# Searching among films with (11-20) faces for a target electron affinity

We have 10 films with (11-20) faces and want one with an electron affinity of 2.234 eV, give or take 0.100 eV. The electron affinity is obtained from HSE06 calculations in VASP 6.6.1, for one candidate after another. Before these calculations, the structures were relaxed using PBEsol, which is not the method used for the values here. The following table collects the band gap of the candidates, as found in earlier calculations.

```
candidate        crystal structure                     film  band gap (eV)
CuScO2(11-20)                    –  10 Å, Sc at the surface          3.499
Si3Ge2Sn(11-20)               P3m1          8.1 Å, H-capped          1.826
LiCuBrCl(11-20)               P3m1                    3.9 Å          4.125
LiAgCl2(11-20)                 R3m                    8.0 Å          4.356
Al4AsP3(11-20)                 R3m                    5.9 Å          0.958
NaLi5P2(11-20)                P3m1                    8.6 Å          1.672
Al3Sb2As(11-20)               P3m1                    4.2 Å          2.231
YScAlN3(11-20)                P3m1                    6.4 Å          2.235
Al4GaSb5(11-20)                R3m                    8.7 Å          1.245
GaInAsP(11-20)                 R3m                    6.1 Å          0.927
```

Earlier results for films with (11-20) faces show that those with a larger band gap mostly have a smaller electron affinity. This guides the choice of the next candidate.

1. We calculate Al4AsP3(11-20) first and obtain 5.013 eV.
2. The result lies above the target. We therefore move to LiCuBrCl(11-20), with a larger band gap of 4.125 eV, and obtain 2.175 eV.

This result is within the tolerance of the target value, so the search stops, having needed two runs.